Calculations with PBEsol, performed in GPAW 26.7.0, are used to determine the strain along [100] under uniaxial stress at which the mean nearest-neighbour distance of In2Ag9Au (Cmmm) equals 2.871 Å to within 0.003 Å. Within this study, a crystal can be evaluated at -1.6, -0.8, 0, +0.8 and +1.6 % only.

The search begins at −0.8 %, where the result is 2.849 Å. The result up to this point is too low. Given that stretching a crystal usually moves its atoms apart, the setting +0.8 % is examined next. It gives 2.880 Å. The last two results, joined by a straight line, point to about +0.34 %. Calculation at the nearest available setting, 0 %, returns 2.871 Å. This value satisfies the tolerance, and the search therefore ends.

The runs described above are listed below in the order in which they were carried out.

| strain (%) | mean nearest-neighbour distance (Å) |
|---|---|
| −0.8 | 2.849 |
| 0.8 | 2.880 |
| 0 | 2.871 |